Which of these 13 crystals of space group P6/mmm that contain carbon has a density of 3.6 g/cm³, within 0.4 g/cm³? I calculated the density one candidate at a time with PBE in VASP. The mean atomic mass is already known for each candidate:

```
candidate,mean atomic mass (u)
BC5,11.8
Ca2SiC6,20.0
OsC3,56.6
Zr5C2,68.6
AlC,19.5
SrTiC2,39.9
BaC5,32.9
P5C,27.8
GeB2C3,21.7
WC,97.9
Sn3C5,52.0
ScSiC3,21.8
HfIrC2,98.7
```

Earlier results for crystals of space group P6/mmm that contain carbon show that those with a higher mean atomic mass mostly have a higher density as well. That guides which candidate to try.

1. Zr5C2 goes first and comes out at 5.7 g/cm³.
2. Too high. Going to a lower mean atomic mass, I picked Sn3C5 (52.0 u), which gives 5.8 g/cm³.
3. With Sn3C5, the result moved off target despite its mean atomic mass. The search goes on. Since the result is too high, BaC5 is chosen for its lower mean atomic mass (32.9 u). It gives 5.0 g/cm³.
4. That's too high, so next is a crystal with a lower mean atomic mass: ScSiC3, at 21.8 u. It gives 2.6 g/cm³.
5. A straight line through the last two results puts the target at a mean atomic mass of about 26.4 u. Among the remaining candidates, P5C comes nearest, at 27.8 u. It gives 3.6 g/cm³.

That is the one. Finished after five runs.